**Finding the thickness of a film with (001) faces that gives ScN (rock salt) the wanted mean nearest-neighbour distance**

For ScN (rock salt), the mean nearest-neighbour distance is to be brought to 2.219 Å, within 0.001 Å, by varying the thickness of a film with (001) faces. Calculations with PBE in Quantum ESPRESSO 7.5 supply the values. Calculations are available only at 6.8, 11.3, 15.8 and 20.3 Å.

The first run, at 11.3 Å, gives 2.205 Å. The result lies below the target. To learn which way to move, a second run is made at 20.3 Å. It gives 2.226 Å. The target lies between the results at 11.3 Å and 20.3 Å. The next run, at 15.8 Å, gives 2.219 Å. The target was 2.219 Å. This result is within the tolerance, so no further run is needed.